**Matching a required band gap within crystals of space group Pc**

The search covers 10 crystals of space group Pc. Band gap is calculated successively with LDA in GPAW until a value within 0.10 eV of 3.77 eV is found. The candidates and their known mean atomic mass:

| candidate | mean atomic mass (u) |
|---|---|
| GeSeS | 61.2 |
| AlGa3Sb4 | 90.4 |
| Mg2SiGeN4 | 25.7 |
| Os2P2NF | 79.2 |
| SrCaZnWO6 | 47.3 |
| HfTiO4 | 48.4 |
| ZrHfO4 | 55.6 |
| In4As3P | 89.4 |
| SiSeS | 46.4 |
| Os2P2NCl | 82.0 |

Trend used for selection, valid for crystals of space group Pc: a higher mean atomic mass usually goes with a smaller band gap, according to earlier results. First calculated: In4As3P, with a band gap of 0.00 eV. The result falls short of the target. The next choice, Mg2SiGeN4, has a lower mean atomic mass of 25.7 u and gives 3.68 eV. The result matches 3.77 eV, so this crystal is the one sought. The search ends after two runs.